# Search for a specified effective electron mass in crystals of space group Pm

This section identifies which of 10 crystals of space group Pm reaches an effective electron mass of 0.50 mₑ to within 0.02 mₑ. Each candidate is calculated in turn with mBJ in VASP. The calculations start from structures previously relaxed with PBEsol.

The band gap of each candidate is known from earlier calculations and is listed below.

```
candidate	band gap (eV)
WPbO5	1.5
Al5GaSb3As3	1.3
Cd4TeSeS2	1.6
Al5GaSbAs5	1.5
Ag2H2SeO	1.0
Ga3In3Sb3As2P	0.3
MgZn3Se4	3.0
AlGa2InSb2As2	0.7
Ga3In3Sb3AsP2	0.4
ZrHfGeSnO8	3.7
```

Earlier results for crystals of space group Pm link a larger band gap to a larger effective electron mass in most cases, and the candidates are chosen accordingly.

Ag2H2SeO is calculated first and gives an effective electron mass of 0.29 mₑ. Since the result falls short of the target, the next candidate has a larger band gap. This is MgZn3Se4 (3.0 eV), which gives 0.21 mₑ. The value for MgZn3Se4 lies further from the target than expected from the band gap. This shows that the band gap is not all that counts. The search proceeds. To raise the result, we select ZrHfGeSnO8, with a larger band gap of 3.7 eV. Its value is 0.50 mₑ. This matches the target of 0.50 mₑ, so the search ends with this crystal.